## A target band gap and where to find it among crystals that contain mercury

Among 14 crystals that contain mercury, one is sought whose band gap is 0.30 eV within 0.05 eV. Calculations with SCAN in GPAW are run on one candidate after another. Before the calculations, each structure was relaxed with PBE.

For guidance, here is the known mean atomic mass of each candidate.

| candidate | structure | mean atomic mass (u) |
|---|---|---|
| Be3HgSeS3 | P3m1 | 50 |
| Na4Tl3Hg | P-4m2 | 113 |
| MnHgTe2 | P-4m2 | 128 |
| Mg2HgSe3 | P-3m1 | 81 |
| Hg2TeSe | P3m1 | 152 |
| MgHg3Se2S2 | P3m1 | 106 |
| CdHgPCl | P3m1 | 95 |
| ZnIn4HgS8 | F-43m | 70 |
| In2HgS4 | spinel | 80 |
| MgZn2HgS4 | P3m1 | 60 |
| CaZn2HgS4 | P3m1 | 62 |
| HgPbTe2 | P3m1 | 166 |
| CdHgTeSe | P3m1 | 130 |
| Cd3HgSeS3 | P3m1 | 89 |

For crystals that contain mercury, the mean atomic mass and the band gap have mostly moved in opposite directions in earlier results. So we pick candidates with that in mind.

For Be3HgSeS3, the first candidate, the calculation gives 1.50 eV. Since the result is too high, we turn to MnHgTe2, which has a higher mean atomic mass (128 u). It gives 0.82 eV. That is above the target. A crystal with a higher mean atomic mass should help, so HgPbTe2 (166 u) is next, giving 0.31 eV. This is the crystal we were looking for, so the search stops here.